For Ta6NbC7 (R-3m), the volume per atom should reach 11.016 Å³, within 0.020 Å³. The task is to find the biaxial strain in the (0001) plane at which this happens. Each run is a PET-MAD-S 1.6 calculation in UPET 0.3.1. The set of possible settings is -1, 0, +1 and +2 %, and no others can be run.

The first calculation is at +2 %. The result is 11.340 Å³.

So far the result is too high. Since stretching a crystal usually gives it more volume, the next setting should be +1 %. The run with +1 % gives 11.236 Å³.

A straight line through the last two runs reaches the target at about -1.1 %. The nearest available setting is -1 %. It gives 11.026 Å³.

This value is close enough to 11.016 Å³. No further runs are needed.

The next table summarizes the runs. Each row is one run, in the order it was made.

| strain (%) | volume per atom (Å³) |
|---|---|
| 2 | 11.340 |
| 1 | 11.236 |
| -1 | 11.026 |